Which of these 14 crystals that contain platinum has a mean nearest-neighbour distance of 2.3833 Å, within 0.0300 Å? I calculated the mean nearest-neighbour distance one candidate at a time with PBE in VASP. The candidates, with their mean atomic mass, which is known already:

| candidate | structure | mean atomic mass (u) |
|---|---|---|
| CdPtF6 | R-3 | 53 |
| ZrPtGe2 | Pmn2_1 | 108 |
| GdZn2AgPt2 | Imm2 | 131 |
| Pt7IrSi8 | Pm | 111 |
| Pt2Si | antifluorite | 139 |
| Fe2Pd9Pt | P4/mmm | 105 |
| Pd2PtIrSi4 | Pm | 89 |
| AgPt | P3m1 | 151 |
| Ni2PdPtIr4Si8 | Cm | 88 |
| Fe2Pd3Pt3 | Fmm2 | 127 |
| Pd2Pt2Te2SeS | P3m1 | 121 |
| PdPtSnBi | P3m1 | 157 |
| PtBiTe | P2_13 | 177 |
| CoPtB2 | Pmn2_1 | 69 |

Among crystals that contain platinum, a higher mean atomic mass has mostly gone with a larger mean nearest-neighbour distance in earlier results, so the search uses that as a guide. Candidate 1 is Fe2Pd9Pt, with a mean nearest-neighbour distance of 2.7190 Å. Too high. Going to a lower mean atomic mass, I picked CoPtB2 (69 u), which gives 1.9639 Å. A linear estimate from the two most recent results suggests a mean atomic mass of approximately 89 u. The nearest remaining candidate is Pd2PtIrSi4, with 89 u, which yields 2.4343 Å. The last two results, joined by a straight line, point to a mean atomic mass of about 87 u. Among the candidates left, Ni2PdPtIr4Si8 is nearest, with 88 u, and gives 2.3933 Å. So Ni2PdPtIr4Si8 it is, with 2.3933 Å, close enough to 2.3833 Å. That took four runs.